At what pressure does the Fermi velocity of AlNi (CsCl type) reach 7.69 ×10⁵ m/s, within 0.01 ×10⁵ m/s? Calculations with LDA in SIESTA 5.4.2 are used to answer this. The settings open to calculation are restricted to 0, 2.5, 5 and 10 GPa.

The first calculation, at 2.5 GPa, yields 7.64 ×10⁵ m/s. This is too low, and a single run cannot show which way to move, so a second run is made at 10 GPa. It gives 7.78 ×10⁵ m/s. A linear estimate from the last two results places the target near 5.2 GPa. The closest setting that can be used is 5 GPa, which yields 7.69 ×10⁵ m/s. The result meets the target within the tolerance, and the search stops here, after three runs.

All runs are summarised in the table below, in chronological order.

```json
[
  {"pressure (GPa)": 2.5, "mean Fermi velocity (×10⁵ m/s)": 7.64},
  {"pressure (GPa)": 10, "mean Fermi velocity (×10⁵ m/s)": 7.78},
  {"pressure (GPa)": 5, "mean Fermi velocity (×10⁵ m/s)": 7.69}
]
```